Aim: among 10 crystals that contain boron, find one with a minimum direct gap of 3.0 eV, within 0.1 eV. Candidates are calculated one by one with HSE03 in VASP. Relaxation of the structures was done first, with PBEsol.

The candidates, with their known mean atomic mass:

<table>
<tr><th>candidate</th><th>structure</th><th>mean atomic mass (u)</th></tr>
<tr><td>AlGaBAs3</td><td>P3m1</td><td>55</td></tr>
<tr><td>Ga2BAs3</td><td>P3m1</td><td>63</td></tr>
<tr><td>GaBP2</td><td>P-4m2</td><td>36</td></tr>
<tr><td>Ga2InB2P5</td><td>I-4m2</td><td>43</td></tr>
<tr><td>GaB3SbN3</td><td>R3m</td><td>33</td></tr>
<tr><td>AlBAs2</td><td>R3m</td><td>47</td></tr>
<tr><td>Al2InBN4</td><td>P3m1</td><td>29</td></tr>
<tr><td>VZn2BO6</td><td>R3</td><td>29</td></tr>
<tr><td>GaBN2</td><td>R3m</td><td>27</td></tr>
<tr><td>ScGaB2N4</td><td>Amm2</td><td>24</td></tr>
</table>

Earlier results for crystals that contain boron show that those with a higher mean atomic mass mostly have a smaller minimum direct gap. This guides the choice here, though the rule is drawn from crystals that contain boron only.

The search starts with Al2InBN4, whose minimum direct gap comes out at 2.0 eV. Below the target, so the search moves to a lower mean atomic mass. ScGaB2N4, with 24 u, gives 3.0 eV. This is the crystal in question, and the search ends.